Aim of this series: the share of Te replaced by S giving Bi2Te3 (single layer) a lattice parameter a of 4.218 Å within 0.020 Å, found from runs with PBE in GPAW. Runs were possible only at 0, 16.7, 50, 83.3 and 100 %.

A first calculation at 0 % gave 4.417 Å. The first run had used a setting at one end of the range, and its result was too high. Only settings on one side were left, so 50 % came next. It gave 4.224 Å. This result was close enough to the target of 4.218 Å, within the tolerance, and the search was finished.